We look for a crystal among 14 crystals that contain oxygen whose band gap is 2.1 eV, to within 0.2 eV. Each candidate is calculated in turn, using PW91 in GPAW.

Earlier calculations provide one formation energy per candidate. The table lists these values.

```
candidate	structure	formation energy (eV/atom)
MgPtO2	R-3m	-1.48
AlInCu2O4	P-3m1	-1.52
Sr2HfTiO6	Fm-3m	-3.27
GaInO3	R3c	-1.69
WMoO6	P4mm	-2.10
Zn3CdO4	Amm2	-1.31
KNaTa2O6	R3	-2.67
YAlO3	P3m1	-3.07
K2TaNbO6	Fm-3m	-2.65
MoTeO6	P4mm	-1.35
ScAlO3	R3c	-3.28
AlGaO3	Cm	-2.42
TiSiO4	I-4	-2.90
ZrO2	fluorite	-3.45
```

The choice of candidates follows a trend seen in earlier results for crystals that contain oxygen. In these, a higher formation energy usually comes with a smaller band gap. The search begins with TiSiO4, which gives a band gap of 4.0 eV. The value is above the target. The next candidate needs a higher formation energy. WMoO6 has -2.10 eV/atom and gives 0.2 eV. From a linear estimate through the last two points, the target lies at a formation energy of about -2.50 eV/atom. AlGaO3, at -2.42 eV/atom, comes closest and returns 2.8 eV. The search ends here without a match. The results so far and the search rule place the wanted crystal at a formation energy between -2.42 eV/atom and -2.10 eV/atom. None of the untried candidates has a formation energy in that range. The closest result was that of AlGaO3, at 2.8 eV.